The task is to find which of 10 crystals that contain silver has a maximum instantaneous d-shell moment of 3.02 μB, within 0.09 μB. Single-candidate runs with PBEsol+DMFT in w2dynamics are used. All structures had been relaxed with PBEsol before these calculations. DMFT describes the paramagnet at 600 K. For each candidate, the maximum lasting d-shell moment from earlier calculations is as follows.

\begin{tabular}{lr}
\hline
candidate & max. lasting moment of a d shell (μB) \\
\hline
Ni3Ag4Ir (R3m) & 0.504 \\
MnIn2AgSeS3 (Cm) & 4.126 \\
AgRu (R-3m) & 0.439 \\
FeAg2GeSe4 (Pmn2\_1) & 3.797 \\
VAg2 (Immm) & 2.662 \\
TiAl5AgW2 (Fmm2) & 0.234 \\
CoAg2GeSe4 (Pmn2\_1) & 2.761 \\
Ti3Co4Ag (C2/m) & 0.244 \\
AgRu (CsCl type) & 0.474 \\
TiNb2Co4Ag (R-3m) & 0.542 \\
\hline
\end{tabular}

In earlier results for crystals that contain silver, maximum lasting d-shell moment and maximum instantaneous d-shell moment mostly rise together, with a larger maximum lasting d-shell moment corresponding to a larger maximum instantaneous d-shell moment. Candidates are chosen accordingly.

Starting with MnIn2AgSeS3 gives 4.19 μB. The value is above the target. The next candidate, VAg2, has a smaller maximum lasting d-shell moment (2.662 μB) and gives 3.08 μB. With a deviation from 3.02 μB inside the tolerance, this crystal is the one sought.